This workflow searches for the pressure that brings the maximum atomic spin moment of GaNi2Ru (Heusler) to 0.590 μB (tolerance 0.006 μB). Each run is a PBEsol calculation in SIESTA. The geometries used here were obtained from an earlier relaxation with PBE. Runs are possible at 0, 4, 8 and 12 GPa and at no other setting.

The search begins with a run at 0 GPa. The result is 0.700 μB. The first run used a setting at the end of the available range, and its result was too high. Only settings on one side therefore remain, and the next to try is 8 GPa, which gives 0.603 μB.

Since the value has moved towards the target but not reached it, 12 GPa is tried next, with a result of 0.575 μB. No setting meets the tolerance. The target of 0.590 μB lies between the results for the neighbouring settings 8 GPa and 12 GPa, but neither is close enough. The nearer is 8 GPa, at 0.603 μB. A straight line between the two results reaches the target at about 9.9 GPa.